The aim is to find the share of In replaced by Al at which GaIn5Se6 (single layer) attains a formation energy of -0.677 eV/atom (tolerance 0.008 eV/atom). Calculations with PBE in GPAW are used to answer this. Calculations are available only at the following settings: 0, 20, 60, 80 and 100 %.

The search begins at 60 %, which gives -0.651 eV/atom. Since the value is too high and the direction is not yet known, 20 % is tried next. The result is -0.570 eV/atom.

The straight line through the previous two results meets the target at about 73 %. Taking the nearest available setting, 80 %, the value obtained is -0.675 eV/atom. The value is sufficiently close to the target of -0.677 eV/atom, and the search is complete after three runs.

The complete record of runs, in the order in which they were made, is as follows.

```
share replaced (%)  formation energy (eV/atom)
60                                      -0.651
20                                      -0.570
80                                      -0.675
```